### Selection of a crystal with a prescribed formation energy from crystals that contain zirconium

Calculations with HSE06 in VASP 6.6.1 are used to find, among 9 crystals that contain zirconium, one whose formation energy equals −2.0690 eV/atom within 0.0700 eV/atom. One candidate is calculated at a time.

Values of volume per atom from earlier calculations are available for all candidates and are shown here.

| candidate | volume per atom (Å³) |
|---|---|
| ZrS (wurtzite) | 21.41 |
| ZrGeO3 (cubic perovskite) | 13.74 |
| ZrSiGeSnO8 (I-4m2) | 11.18 |
| MgZrTlIr (F-43m) | 18.13 |
| ZrSiSe4 (I4_1/amd) | 24.72 |
| ZrPb2O4 (I4/mmm) | 15.66 |
| ZrTa3C4 (Pm-3m) | 11.38 |
| ZrO2 (fluorite) | 10.88 |
| Zr2HfTiS6O2 (C2) | 22.16 |

Among crystals that contain zirconium, a larger volume per atom has mostly gone with a higher formation energy in earlier results, and the search uses this as a guide.

MgZrTlIr is taken first. Its formation energy comes out as −0.4033 eV/atom. The value is above the target. Next comes a crystal with a smaller volume per atom: ZrO2, at 10.88 Å³. Its result is −3.6010 eV/atom. On a straight line through the last two points, the target corresponds to a volume per atom of approximately 14.35 Å³. The nearest remaining crystal, ZrGeO3 (13.74 Å³), gives −2.0830 eV/atom. ZrGeO3 gives −2.0830 eV/atom, which meets the target of −2.0690 eV/atom, after three runs.